### On the share of Ni replaced by Co required for a given lattice parameter b of Ni3PtGe4 (Pm)

For Ni3PtGe4 (Pm), the share of Ni replaced by Co is sought at which the lattice parameter b equals 3.4973 Å within a tolerance of 0.0070 Å. The calculations are done with r2SCAN in VASP. A run may be performed at each of the settings 0, 33.3, 66.7 and 100 %, but at no other setting.

The initial calculation at 0 % yields 3.5170 Å. The first run, at the extreme setting, gave a value that was too high, which leaves only one direction open. The run at 33.3 % comes next and yields 3.4996 Å. This lies within the tolerance of the target value, and no further runs are needed.